### The band gap of crystals of three elements: selecting a candidate with a desired value

Which of 16 crystals of three elements has a band gap of 3.464 eV, to within 0.200 eV? To answer this, the band gap is calculated with HSE03 in VASP for one candidate at a time. The crystal structures had been relaxed beforehand with PBEsol. For each candidate, the mean atomic mass is already available and is listed below.

| candidate | structure | mean atomic mass (u) |
|---|---|---|
| Si3C3N8 | P-6 | 17 |
| Li3SbS3 | R-3 | 34 |
| AlIn3P4 | I2_12_12_1 | 62 |
| Pb5Te4S | I4/mmm | 158 |
| HfNiGe | half-Heusler | 103 |
| ScAlN2 | C2/m | 25 |
| LuPO4 | I4_1/amd | 45 |
| Al2InN3 | Immm | 35 |
| ZnBi2O6 | Pmn2_1 | 64 |
| Cd2Re2O7 | Fd-3m | 64 |
| In4Sb3P | P-4m2 | 107 |
| NiSb2O6 | P-31m | 44 |
| Mn2Cd2O7 | Fd-3m | 41 |
| LaVO3 | cubic perovskite | 48 |
| CsCuS2 | Cmcm | 65 |
| AlI3O9 | P6_3 | 42 |

Among crystals of three elements, a higher mean atomic mass has in earlier results mostly gone together with a smaller band gap. The search draws on this tendency.

For ZnBi2O6, the first candidate, the calculation yields 0.632 eV. This result is too low, so a crystal with a lower mean atomic mass is taken next: Si3C3N8, with a mean atomic mass of 17 u. It gives 3.603 eV. This crystal is therefore the one sought, and the search ends.